### A target band gap among crystals that contain indium

Using VASP and BLYP, the band gap of 12 crystals that contain indium is calculated one candidate at a time until a value of 3.06 eV within 0.08 eV is found. The crystal structures had been relaxed beforehand with PBEsol. The table below lists the known mean atomic mass of each candidate.

```
candidate            mean atomic mass (u)
InAgSe2 (I-42d)                      95.2
AlIn3O6 (R3)                         46.7
InCo2Cu (Cm)                         74.1
AlInSbAs (Pmm2)                      84.6
AlInBiAs (Pmm2)                     106.4
InAgAu (R3m)                        139.9
NaLiIn2Se4 (C222_1)                  71.9
KInSe2 (I-42d)                       78.0
AlInCdO4 (R3m)                       45.5
GaIn3Sb2N2 (Pm)                      85.7
Zn2Al3InO8 (R-3m)                    32.5
LiInSe2 (I-42d)                      69.9
```

For crystals that contain indium, earlier results indicate that the band gap is mostly smaller where the mean atomic mass is higher. Candidates are chosen accordingly. Calculation of the first candidate, AlIn3O6, yields 1.98 eV. As the last value lies below the target, Zn2Al3InO8, with a lower mean atomic mass of 32.5 u, follows. It yields 3.02 eV. The crystal sought is thereby found, and no further candidates are examined.